Calculations with LDA in GPAW are used to find which of 10 films with (010) faces that contain phosphorus reaches an electron affinity of 4.484 eV, within 0.040 eV. We go through the candidates one by one. Before these calculations, each structure had been relaxed with r2SCAN. For every candidate, the band gap is already known from earlier calculations. Here they are.

| candidate | crystal structure | film | band gap (eV) |
|---|---|---|---|
| GaIn2AsP2(010) | Cc | 18.5 Å | 0.78 |
| Al3Ga2P5(010) | Cm | 5.8 Å | 0.44 |
| Al2Ga2AsP3(010) | Cm | 9.8 Å | 0.91 |
| OsP2(010) | Pnnm | 17.7 Å | 0.59 |
| AlGa2InP4(010) | Cm | 9.8 Å | 1.49 |
| AlGaInP3(010) | Cm | 7.9 Å | 1.32 |
| AlIn2AsP2(010) | Cm | 10.3 Å | 1.02 |
| Al2GaAsP2(010) | Imm2 | 7.8 Å | 1.15 |
| Ga2InAsP2(010) | Cm | 8.0 Å | 1.16 |
| Ga4InP5(010) | Cm | 3.9 Å | 1.82 |

A trend from earlier results guides the choice. Among films with (010) faces that contain phosphorus, those whose band gap is larger mostly have an electron affinity that is smaller.

1. We begin with Al2Ga2AsP3(010). Its electron affinity comes out as 4.690 eV.
2. The value is above the target. We therefore choose Al2GaAsP2(010), which has a larger band gap of 1.15 eV, and obtain 4.465 eV.

This is within the tolerance of the target, so this crystal is the one we were looking for.